# Tuning the lattice parameter a of Sc3InB (Pm-3m) by changing the share of In replaced by Sn

We searched for the share of In replaced by Sn at which Sc3InB (Pm-3m) had a lattice parameter a of 6.624 Å, allowing a deviation of 0.002 Å. All runs used PW91 in SIESTA. We could only run calculations at 0, 33.3, 66.7 and 100 %, so we limited the search to these settings.

We started at 100 % and got 6.576 Å. We had started at one end of the range, and the result there was already too low. Because no setting lay further out on that side, the search could only continue in the other direction. The next run used 33.3 % and returned 6.606 Å.

Still short of the target, we kept going in the same direction to 0 %. The result was 6.624 Å. That result fell within the tolerance of the target, and we ended the search after three runs.